Here we search for one setting. What share of O replaced by N brings the lattice parameter a of SrZrO3 (cubic perovskite) to 4.203 Å? We accept any result within 0.001 Å. The runs use Quantum ESPRESSO with PBE. Our choice is limited to 0, 4.17, 8.33 and 16.67 %. Any other setting is outside what we can compute.

Our starting point is 8.33 %. There the value is 4.186 Å.

That is too low. One run does not tell us which way to go. So we make a second run, at 16.67 %. It gives 4.202 Å. That is within the tolerance, so the search ends.